**Search among crystals of four elements for a target effective hole mass**

Which of 16 crystals of four elements has an effective hole mass of 2.1 mₑ, within 0.1 mₑ? Candidates are run in turn with RPBE in SIESTA. Relaxation of the structures had been done separately with PBEsol. The band gap of each candidate is known from earlier calculations and is listed below.

```
candidate	structure	band gap (eV)
YAl2GaN4	P-42m	2.02
AlGaIn4N6	P3m1	0.36
AlGa4InP6	R3	1.50
Al4Ga4Sb3As5	Pm	0.41
MgZn3CdS5	R3m	2.12
Sc2Al3In3O12	R3	3.27
KBi4IO6	P6/mmm	2.04
BaLa3As3S	P-6m2	0.80
LaYTa2O8	C2	4.06
Ba2WPbO6	I4/m	2.06
Zn4Cd3SnO8	Cm	0.78
Li2NbBiO6	R3	1.65
Li2TaNbO6	R3	3.47
CaLa3As3S	P-6m2	0.58
Sc2ZnSiO6	P-6m2	0.82
Hg3AsSe4I	P6_3mc	1.50
```

Among crystals of four elements, a larger band gap has mostly gone with a larger effective hole mass in earlier results, and the search uses this to choose the next candidate.

The search begins with Zn4Cd3SnO8, for which the result is 1.0 mₑ. Too low. Moving to a larger band gap, Ba2WPbO6 (2.06 eV) is calculated and yields 0.4 mₑ. The value for Ba2WPbO6 went the wrong way, which shows that band gap is not all that counts. The search proceeds. Since the result is below target, Li2TaNbO6 is chosen for its larger band gap of 3.47 eV. It gives 2.0 mₑ. The value agrees with 2.1 mₑ within tolerance, which identifies this crystal as the one being searched for.